## Screening crystals that contain tungsten for Fermi velocity

Which of 11 crystals that contain tungsten has a Fermi velocity of 4.37 ×10⁵ m/s, within 0.10 ×10⁵ m/s? The Fermi velocity is calculated with rSCAN in GPAW, one candidate at a time. Structures used here come from an earlier relaxation with r2SCAN. The mean atomic mass is already known for each candidate:

| candidate | mean atomic mass (u) |
|---|---|
| TaW (Fd-3m) | 182.39 |
| TaW2Mo (Pmmm) | 161.15 |
| TaW (Cmmm) | 182.39 |
| NbW (Fd-3m) | 138.37 |
| NbWSiC (R3m) | 79.21 |
| TaVW2 (Pmmm) | 149.89 |
| TiTaW2 (Pmmm) | 149.12 |
| PtRuW2 (Pmm2) | 165.96 |
| TaNbW2 (Pmmm) | 160.38 |
| TiWSiC (R3m) | 67.95 |
| TaWSiC (R3m) | 101.22 |

Earlier results for crystals that contain tungsten show that those with a higher mean atomic mass mostly have a higher Fermi velocity. This trend guided the choice of candidates.

TiTaW2 comes first and gives a Fermi velocity of 4.58 ×10⁵ m/s. Since the value is above the target, TaWSiC is chosen for its lower mean atomic mass of 101.22 u. Its result is 4.34 ×10⁵ m/s. This is the crystal that was looked for, and the search ends.